For GaIn5As6 (P-4m2), the pressure giving a lattice parameter a of 4.253 Å, within 0.002 Å, is located through r2SCAN calculations in VASP. Permitted settings for the runs are 0, 0.5, 1 and 1.5 GPa. Intermediate values are not available.

Run 1 is at 1.5 GPa: 4.232 Å. The value is too low. Since pressure usually shortens the lattice parameters, the next run uses 0.5 GPa, which gives 4.254 Å. With this result inside the tolerance, the search ends. It took two runs. The interpolated setting for exactly 4.253 Å is about 0.545 GPa.